We want a crystal with a density of 5.989 g/cm³, within 0.090 g/cm³, from a list of 15 crystals of space group C2 that contain selenium. Method: r2SCAN+D3(BJ), program: unnamed code, one candidate per run. We already have the mean atomic mass for all candidates, listed here:

| candidate | mean atomic mass (u) |
|---|---|
| InPSe2S2 | 61 |
| Ga2CuAgTe2Se2 | 91 |
| GaAg2BSe2S2 | 65 |
| Te5Se | 119 |
| TeSe5 | 87 |
| Ge2SeS3 | 53 |
| In2Cu2SeS3 | 66 |
| TeSe | 103 |
| ZrHf2Te2Se2S2 | 103 |
| Sc4Se2SO3 | 42 |
| Te2Se | 111 |
| GaPSe2S2 | 54 |
| Zr3Te2Se2S2 | 83 |
| Zr2HfTe2Se2S2 | 93 |
| BaNaAgSnSe4 | 88 |

The choice is guided by earlier results for crystals of space group C2 that contain selenium, where a higher mean atomic mass mostly came with a higher density.

First candidate: Ge2SeS3, with a density of 3.648 g/cm³. That falls short. Trying a higher mean atomic mass with Te5Se (119 u) gives 5.992 g/cm³. That matches 5.989 g/cm³ within the tolerance, so this is our crystal.